At which biaxial strain in the (100) plane would the onset of strong absorption of Ge (P4_32_12) come to 1.265 eV, within 0.007 eV? This was determined by r2SCAN calculations in VASP 6.6.1. Runs were possible only at the following settings: -1.5, 0, +1.5 and +3 %.

The search began at -1.5 %, which gave 1.400 eV. A value that was too high came from the first run, which had used the setting at the end of the range. The search therefore continued with 0 % on the only side left, and this run gave 1.395 eV. Since the last step had not gone far enough, the next run went on to +1.5 %. It gave 1.341 eV. The last two runs, joined by a straight line, pointed to about +3.6 %. At +3 %, the closest available setting, the result was 1.267 eV. This was within the tolerance of the target, and the search ended after four runs.

All runs were recorded in the following table in the sequence in which they were made.

```
strain (%)  onset of absorption above 10 per μm (eV)
-1.5                                           1.400
0                                              1.395
1.5                                            1.341
3                                              1.267
```